Exercise: which of 12 mercury-doped crystals has a substitution energy of 3.502 eV, within 0.100 eV? The substitution energy is calculated with PBEsol in VASP 6.6.1, one candidate at a time.

Below, distance to the site's neighbours for each candidate, taken from earlier calculations.

```
candidate,crystal structure,defect,mean distance to neighbours (Å)
TiAl6Mo,P4/mmm,"Hg-doped, cell of 32 atoms",2.83
Al3Ga,Cmmm,"Hg-doped, cell of 32 atoms",2.91
SrCdPI,Pmm2,"Hg-doped, cell of 32 atoms",2.42
Al2GaN3,P3m1,"Hg-doped, cell of 48 atoms",2.19
Li9Al4,C2/m,"Hg-doped, cell of 26 atoms",2.93
AlCuGeSe4,I-4,"Hg-doped, cell of 35 atoms",2.63
Al2B3P5,Cm,"Hg-doped, cell of 30 atoms",2.43
GaInTe2,R-3m,"Hg-doped, cell of 28 atoms",3.03
Hf2GaSb3,P-4m2,"Hg-doped, cell of 24 atoms",2.92
GaAlP2,P3m1,"Hg-doped, cell of 36 atoms",2.49
GaCuSn2O6,R3,"Hg-doped, cell of 40 atoms",2.38
AlAgS2,I-42d,"Hg-doped, cell of 32 atoms",2.51
```

For mercury-doped crystals, earlier results show that those with a larger distance to the site's neighbours mostly have a lower substitution energy, so the choice follows distance to the site's neighbours.

We start with Hg-doped SrCdPI: 0.044 eV. This is too low, so a crystal with a smaller distance to the site's neighbours comes next: Hg-doped Al2GaN3, with a distance to the site's neighbours of 2.19 Å. It gives 7.093 eV. The last two results, on a straight line, meet the target at a distance to the site's neighbours of about 2.31 Å. Nearest among those left: Hg-doped GaCuSn2O6, 2.38 Å, giving 3.455 eV. Its value matches 3.502 eV within the tolerance, so this is the crystal looked for.